# Finding a target band gap in films with (110) faces that contain oxygen

We search 11 films with (110) faces that contain oxygen for one with a band gap of 6.3 eV, within 0.2 eV. Each candidate is calculated separately with r2SCAN in the unnamed code. For each candidate, the mean nearest-neighbour distance is known from earlier calculations:

| candidate | crystal structure | film | mean nearest-neighbour distance (Å) |
|---|---|---|---|
| NiWO4(110) | P2/c | 10.6 Å | 1.864 |
| WO2(110) | P4_2/mnm | 3.5 Å | 1.958 |
| SiO2(110) | C222_1 | 4.3 Å | 1.622 |
| V4SeO7(110) | – | 13 Å, Se at the surface | 1.916 |
| ZrO2(110) | P2_1/c | 3.6 Å | 1.984 |
| Ba3ZnN2O(110) | P4/mmm | 5.7 Å | 2.236 |
| YPO4(110) | I4_1/amd | 7.3 Å | 1.667 |
| MgO(110) | rock salt | 16.4 Å | 2.062 |
| Ba2FeBiO6(110) | Fm-3m | 5.8 Å | 1.997 |
| TaCrO4(110) | I4_1md | 9.3 Å | 1.901 |
| TaBO4(110) | I4_1/amd | 13.2 Å | 1.567 |

For films with (110) faces that contain oxygen, those with a larger mean nearest-neighbour distance mostly have a smaller band gap. We use this to choose the next candidate.

We start with NiWO4(110), which gives 1.6 eV.

This is too low, so we pick a crystal with a smaller mean nearest-neighbour distance: SiO2(110), at 1.622 Å. It gives 6.4 eV.

This crystal fits, and the search is done after two runs.